This search looks for the strain along [001] under uniaxial stress at which ScGeSbSe4 (I-4m2) reaches a transverse strain of −0.15 %, within 0.02 %. I ran the calculations with PBEsol in the unnamed code. Only the settings -2.4, -1.2, +1.2 and +2.4 % are open to me for calculations.

I started at −1.2 % and obtained 0.08 %. So far the result is too high. It is known that a crystal that is stretched in one direction usually shrinks across it. On that basis I continued with +2.4 %, which gave −0.15 %. The result lies within the tolerance of the target, so no further runs are needed.